# Biaxial strain in the (11-20) plane needed for a target strain normal to the plane of NaLiNb2O6 (R3)

Task: set the biaxial strain in the (11-20) plane so that the strain normal to the plane of NaLiNb2O6 (R3) is -0.8 %, within 0.1 %. Method: PBE. Program: Quantum ESPRESSO 7.5. The choice of setting is limited to -1.6, -0.8, +0.8 and +1.6 %.

First run at -0.8 %. Result: 0.6 %. Result so far: too high. From physics, a crystal that is stretched in a plane usually gets thinner across it. The search therefore continues with +1.6 %, which gives -0.8 %. This matches -0.8 % within the tolerance. The search stops after two runs.